### Search among films that contain zinc for a given ionisation energy

Which of 12 films that contain zinc has an ionisation energy of 3.7 eV within 0.1 eV? Ionisation energy is calculated one candidate at a time with PBEsol in VASP. Known band gaps of the candidates, taken from earlier calculations, are listed below.

<table>
<tr><th>candidate</th><th>crystal structure</th><th>film</th><th>band gap (eV)</th></tr>
<tr><td>Ca2ZnN2(100)</td><td>I4/mmm</td><td>3.6 Å</td><td>0.45</td></tr>
<tr><td>MgZnO2(11-20)</td><td>P-6m2</td><td>5.2 Å</td><td>1.34</td></tr>
<tr><td>Zn4SeS3(11-20)</td><td>P3m1</td><td>9.6 Å</td><td>2.33</td></tr>
<tr><td>Mg2ZnO3(001)</td><td>Immm</td><td>17.9 Å</td><td>1.50</td></tr>
<tr><td>LiZnN(110)</td><td>half-Heusler</td><td>10.3 Å</td><td>0.63</td></tr>
<tr><td>Zn2HgSe3(100)</td><td>Imm2</td><td>6.1 Å</td><td>1.41</td></tr>
<tr><td>ZnCdO2(11-20)</td><td>R3m</td><td>5.0 Å</td><td>1.07</td></tr>
<tr><td>Zn5TeSe2S2(010)</td><td>Imm2</td><td>8.0 Å</td><td>1.53</td></tr>
<tr><td>ZnGeAs2(11-20)</td><td>R3m</td><td>4.0 Å</td><td>0.98</td></tr>
<tr><td>Zn2Cd2S3O(11-20)</td><td>–</td><td>8 Å, O at the surface</td><td>1.78</td></tr>
<tr><td>ZnHg3Te2Se2(010)</td><td>Cm</td><td>6.6 Å</td><td>0.88</td></tr>
<tr><td>MgZnCd2O4(11-20)</td><td>P3m1</td><td>8.5 Å</td><td>0.82</td></tr>
</table>

Earlier results for films that contain zinc show that a larger band gap mostly goes with a higher ionisation energy. This guides the choice of candidates.

1. Candidate 1 is Zn5TeSe2S2(010), with an ionisation energy of 5.2 eV.
2. Above the target, so a smaller band gap is tried next. MgZnCd2O4(11-20), at 0.82 eV, gives 5.6 eV.
3. The result for MgZnCd2O4(11-20) runs against the rule of thumb, showing that more than band gap matters. The search continues. Since we are above the target, we look for a smaller band gap. For Ca2ZnN2(100) it is 0.45 eV, and the result is 1.9 eV.
4. By a straight line through the last two results, the target lies near a band gap of 0.63 eV. LiZnN(110), at 0.63 eV, comes nearest and gives 3.7 eV.

This crystal is the one looked for, and the search ends here.